We have 10 crystals of three elements and want one whose volume per atom is 31.8 Å³, give or take 0.8 Å³. The volume per atom is calculated with SevenNet 0.13.0 at the SevenNet-l3i5 level, one crystal at a time. The table below lists the mean atomic mass of each candidate, which is already known.

| candidate | structure | mean atomic mass (u) |
|---|---|---|
| Al7GaAu4 | P-43m | 87.21 |
| CaCuH3 | cubic perovskite | 21.33 |
| Co6NiPd | Pmn2_1 | 64.84 |
| HfZnO3 | R-3 | 58.37 |
| InAuO | P4/mmm | 109.26 |
| Al5InN6 | R3 | 27.81 |
| CsNaAu2 | P4/mmm | 137.46 |
| NbCuO3 | R3c | 40.89 |
| Sr4Bi2O | I4/mmm | 112.06 |
| InAgS2 | Pmn2_1 | 71.70 |

In earlier results for crystals of three elements, the mean atomic mass and the volume per atom mostly rise together, with a higher mean atomic mass going with a larger volume per atom. This tells us which candidate to pick.

We begin with HfZnO3, which gives a volume per atom of 11.9 Å³. The result is below the target, so the next candidate should have a higher mean atomic mass. We choose CsNaAu2, with 137.46 u, and get 31.3 Å³. That is close enough to the target of 31.8 Å³, so the search ends with this crystal.